# Finding the biaxial strain in the (001) plane that gives FeP (Pnma) the volume per atom I want

The aim is to locate the biaxial strain in the (001) plane for which the volume per atom of FeP (Pnma) comes to 11.22 Å³ within 0.03 Å³, using PBEsol in the unnamed plane-wave code. Keep in mind that the available settings are limited to -2, -1, 0, +1 and +2 %.

At 0 %, the first result is 10.92 Å³. At this point the result is too low. We know that stretching a crystal usually gives it more volume, so the search moves to +2 %, and that run gives 11.20 Å³. That is within the tolerance of the target, so the search stops here.